Our target is a volume per atom of 14.950 Å³ for TaWMo2P4 (Cm), with a tolerance of 0.030 Å³. The quantity to vary is the biaxial strain in the (100) plane. Calculations are done with SevenNet-0 in SevenNet. Runs are possible only at the settings -2, -1, 0, +1 and +2 %.

Step 1: run at −2 %. The value is 14.597 Å³. Physics helps here: stretching a crystal usually gives it more volume. The current value is too low. So we move to −1 %. Its result is 14.740 Å³. A linear estimate from the last two runs gives about +0.5 %. The nearest setting we can use is 0 %. There the value is 14.891 Å³. We are closer, but still short of the target. We push on to +2 % and get 15.209 Å³. The results at 0 % and +2 % bracket the target. The next run is at +1 %, between the two. This gives 15.046 Å³. Look at the neighbouring settings 0 % and +1 %. Their results bracket 14.950 Å³. Both miss the tolerance. The best available choice is 0 %, at 14.891 Å³. Interpolating linearly gives an estimate of about +0.4 %.